We searched 12 crystals that contain arsenic for a density of 4.8 g/cm³ within 0.1 g/cm³, running r2SCAN in the unnamed code on one candidate at a time. Below is the mean atomic mass of each candidate, which was known before the search.

| candidate | mean atomic mass (u) |
|---|---|
| In5Sb2AsP2 (Cm) | 95 |
| AlAs (wurtzite) | 51 |
| Ga2HgAs2 (Cmmm) | 98 |
| Al2In2Sb3As (Imm2) | 90 |
| Al5In2Sb6As (Cm) | 84 |
| Al2In4As5P (P3m1) | 77 |
| Al2Ga2As3P (P-4m2) | 56 |
| Al3Ga2InAs5P (Cm) | 62 |
| Ga3AsN2 (Cmc2_1) | 52 |
| Al3GaAs3P (Pm) | 51 |
| AlInAs2 (Pmn2_1) | 73 |
| GaIn5As6 (P31m) | 91 |

Earlier results for crystals that contain arsenic showed that those with a higher mean atomic mass mostly had a higher density, and this guided the choice.

The first candidate was Al2In2Sb3As, with a density of 6.0 g/cm³. To bring the value down, we picked AlInAs2, with a lower mean atomic mass of 73 u, and obtained 4.8 g/cm³. This crystal was the one sought, which ended the search.